Goal: a minimum direct gap of 1.127 eV, within 0.100 eV, among 13 crystals of three elements. Method: vdW-DF-cx in SIESTA 5.4.2, applied to one candidate after another. The candidates and their known mean atomic mass:

```
candidate         structure  mean atomic mass (u)
TiSiO4                 Pmma                 23.32
ZrNCl                  R-3m                 46.89
Pb2SeS                 R-3m                131.36
Zn2IN                  P3m1                 67.92
Zn6Se5S                P3m1                 68.27
MoTeSe                P-3m1                100.84
BaTiO3     cubic perovskite                 46.64
Rb2TeBr6              Fm-3m                 86.44
PbTiO3     cubic perovskite                 60.61
KNaF2                  R-3m                 25.02
Na2ZnO2              P2_1/c                 28.67
K2PbO3               Cmc2_1                 55.57
SiSnC2                P-4m2                 42.70
```

We know something from earlier results. In crystals of three elements, the minimum direct gap is mostly smaller when the mean atomic mass is higher. The search uses this. First candidate: ZrNCl, with a minimum direct gap of 2.081 eV. The last result is too high. So the next candidate has a higher mean atomic mass: Zn2IN, at 67.92 u. It gives 0.266 eV. The linear estimate from the last two results is a mean atomic mass of about 57.94 u. Among the remaining candidates, K2PbO3 is nearest, with 55.57 u. The result is 1.193 eV. That crystal meets the target of 1.127 eV. The search ends after three runs.